Among 9 crystals of space group Immm, we look for one that reaches a band gap of 1.11 eV, within 0.09 eV, calculating each candidate with HSEsol in VASP. The crystal structures come from an earlier relaxation with PBE.

For every candidate, we already know the mean atomic mass, listed here:

```
candidate  mean atomic mass (u)
TaBi2SbO8                  70.7
CoH4Cl2O2                  18.4
SiSn3O8                    42.7
SiGeSn2O8                  38.8
YIn2N3                     60.1
Hf2SiGeO8                  48.8
Sc2InN3                    41.1
AlSb                       74.4
TiSi2SnO8                  29.2
```

Among crystals of space group Immm, a higher mean atomic mass mostly goes with a smaller band gap, as earlier results show. The search uses this to choose its candidates. Starting with TiSi2SnO8, we find a band gap of 3.45 eV. The result lies above the target. We therefore turn to YIn2N3, whose mean atomic mass of 60.1 u is higher, and obtain 1.17 eV. So the search ends here, with the crystal it looks for.